Density target across crystals of two elements

Target: density of 8.351 g/cm³, tolerance 0.300 g/cm³, among 8 crystals of two elements. Density is computed per candidate, using PBEsol in VASP 6.6.1.

Mean atomic mass is already known for all candidates:

| candidate | structure | mean atomic mass (u) |
|---|---|---|
| AgPt2 | I4/mmm | 166.0 |
| Cu3Bi | Pmmn | 99.9 |
| MoF3 | R-3c | 38.2 |
| Mn2Cr | Fmmm | 54.0 |
| Al5Si | C2/m | 27.2 |
| Fe3N2 | I4/mmm | 39.1 |
| RhTe2 | CdI2 type | 119.4 |
| CeSm | P4/mmm | 145.2 |

The choice follows a trend seen before in crystals of two elements. A higher mean atomic mass there mostly means a higher density.

First candidate: Fe3N2. Density: 7.402 g/cm³. This lies below the target. A crystal with a higher mean atomic mass is tried next: Mn2Cr, at 54.0 u. The result is 8.368 g/cm³. That matches the target of 8.351 g/cm³, so this crystal is the answer. Search closed after two runs.